Sought: a crystal, out of 14 crystals that contain tantalum, whose mean nearest-neighbour distance is within 0.030 Å of 2.615 Å. Method: PBEsol. Program: Quantum ESPRESSO 7.5. One candidate per run.

Known mean atomic mass of the candidates:

```
candidate    structure  mean atomic mass (u)
TaNb2SbC2S2       Pmm2                 72.08
TaNbO5          Pmn2_1                 50.55
ZrTaNb4N6         P3m1                 60.65
TaNb2W5         I4/mmm                160.75
Ti2TaNi3Ge3       Amm2                 74.52
Ta2Nb2CN2        I-4m2                 83.96
K3TaSb2O9         Cmmm                 45.72
TaMo4             R-3m                112.95
TaNb2V3N6         P31m                 50.30
TaNbO4          Pmn2_1                 56.31
TaAsO4            Cmmm                 53.31
TaCu2Ir         P4/mmm                125.07
TaSi2           P6/mmm                 79.04
Rb3TaO8          I-42m                 47.11
```

Among crystals that contain tantalum, a higher mean atomic mass mostly goes with a larger mean nearest-neighbour distance, according to earlier results. The choice of the next candidate follows this trend.

First, TaAsO4 is calculated, giving 2.003 Å. The result is too low. TaCu2Ir, with a higher mean atomic mass of 125.07 u, follows and gives 2.626 Å. This is within the tolerance of the target, so this crystal is the one sought.